At which strain along [11-20] under uniaxial stress does the transverse strain of Ga2In3P5 (R3m) come to 0.170 %, within 0.040 %? We answer this with PBEsol calculations in VASP 6.6.1. The available settings are limited to -1.5, -0.75, +0.75 and +1.5 %.

Run 1 at +0.75 % gives -0.195 %. It is known that a crystal that is stretched in one direction usually shrinks across it. With the value too low, the next setting is -1.5 %, and it gives 0.385 %. A straight line through the last two results meets the target at about -0.67 %, so we run at the nearest available setting, -0.75 %, and get 0.193 %. This is close enough to the target, and the search ends after three runs.